Finding the biaxial strain in the (0001) plane that gives Zn3CdSe2S2 (P3m1) the band gap we want

Here is how I looked for the biaxial strain in the (0001) plane that brings the band gap of Zn3CdSe2S2 (P3m1) to 1.579 eV, within 0.009 eV. All runs used HSE06@PBE in GPAW. Relaxation of the structures was done earlier, with PBE. Keep in mind that the calculations can only be done at -3.6, -2.4, -1.2 and 0 %.

I started at -1.2 %, which gave 1.534 eV. Since the value was too low and a single run gives no direction, I tried -3.6 % next and got 1.390 eV.

A linear estimate from the last two runs gives about -0.5 %. Running at 0 %, the nearest setting available, gave 1.577 eV. Since that falls inside the tolerance, no further runs were needed. In total it took three runs.